Calculations with PBEsol in Quantum ESPRESSO are made for one candidate after another, to find which of 10 crystals of space group Ima2 has a density of states near the Fermi level of 0.19 states/eV per atom within 0.01 states/eV per atom. For all candidates the mean atomic mass is known in advance, as listed here.

| candidate | mean atomic mass (u) |
|---|---|
| ZrWSi | 101 |
| SrTaP2Br | 82 |
| HfMoSi | 101 |
| RhPbBi | 173 |
| ZrWGe | 116 |
| SnCN2 | 40 |
| SrTaP2Cl | 73 |
| FeSiGe | 52 |
| HfWSi | 130 |
| ZrWC | 96 |

Previous calculations on crystals of space group Ima2 show a tendency for the density of states near the Fermi level to be higher when the mean atomic mass is higher, and this informs the selection.

Starting with SnCN2, the result is 0.08 states/eV per atom. The value lies below the target. The next candidate has a higher mean atomic mass: SrTaP2Cl, at 73 u, which gives 0.19 states/eV per atom. The crystal therefore meets the requirement, and the search stops after two runs.